This memo describes a search among 10 crystals of three elements for one with a minimum direct gap of 1.32 eV, within 0.05 eV. Candidates are calculated one by one with PBE+D3(BJ) in PySCF 2.15.1. The geometries were taken from an earlier relaxation with PBE. Known values of the mean atomic mass for the candidates are as follows.

<table>
<tr><th>candidate</th><th>structure</th><th>mean atomic mass (u)</th></tr>
<tr><td>In2CdSe4</td><td>I-42m</td><td>94</td></tr>
<tr><td>Cd4Te3Se</td><td>P3m1</td><td>114</td></tr>
<tr><td>LiAgF2</td><td>P6_3/mmc</td><td>38</td></tr>
<tr><td>CsKBr2</td><td>R-3m</td><td>83</td></tr>
<tr><td>LiAgF2</td><td>P3m1</td><td>38</td></tr>
<tr><td>Rb2SnBr6</td><td>Fm-3m</td><td>85</td></tr>
<tr><td>Al2AsP</td><td>P-4m2</td><td>40</td></tr>
<tr><td>AlInP2</td><td>P3m1</td><td>51</td></tr>
<tr><td>LiAgF2</td><td>I-42d</td><td>38</td></tr>
<tr><td>AlIn3P4</td><td>Pmm2</td><td>62</td></tr>
</table>

Earlier results for crystals of three elements show that those with a higher mean atomic mass mostly have a smaller minimum direct gap. This guides the choice of the next candidate.

The initial candidate is LiAgF2 (P3m1), which gives 1.81 eV.

The result lies above the target, so Al2AsP is taken next because of its higher mean atomic mass of 40 u. It gives 1.56 eV.

Since the result exceeds the target, the next candidate should have a higher mean atomic mass. This is AlInP2 (51 u), which gives 1.28 eV.

This crystal meets the target of 1.32 eV within the tolerance and is the one sought.